## Finding the strain along [0001] under uniaxial stress at which Li3Bi (P6_3/mmc) reaches a target volume per atom

To answer at which strain along [0001] under uniaxial stress the volume per atom of Li3Bi (P6_3/mmc) reaches 20.70 Å³ within 0.03 Å³, runs with PBE in VASP 6.6.1 are carried out. Within this work, runs are possible at -2.4, -1.6, -0.8 and 0 % and at no other settings.

A first run is made at 0 % and gives 21.13 Å³.
It is known that stretching a crystal usually gives it more volume. With the present value too high, the next run therefore uses −0.8 %, which yields 20.97 Å³.
Linear estimation from the last two runs gives about −2.15 %. Of the available settings, −2.4 % lies nearest, and it yields 20.64 Å³.
The target lies between the results at −2.4 % and −0.8 %, so the next run is at −1.6 %, between the two. It gives 20.80 Å³.
No setting reaches the target. The neighbouring settings −2.4 % and −1.6 % give results on either side of 20.70 Å³, but neither lies within the tolerance. The closer of the two is −2.4 %, with 20.64 Å³. A straight line between the two results reaches the target at about −2.10 %.